Question: at which thickness of a film with (0001) faces does the mean nearest-neighbour distance of Li3Ga2 (R-3m) come to 2.5736 Å, within 0.0006 Å? I answer it with PET-OMAD-S calculations in UPET. Only 4.6, 9.2, 13.8 and 18.4 Å can be computed, so I stay with those.

Starting point 4.6 Å. Result: 2.5720 Å.

I started at one end of the available settings and the value was too low. Every remaining setting lies on one side. With 9.2 Å the value is 2.5735 Å. That is within the tolerance, so I stop here.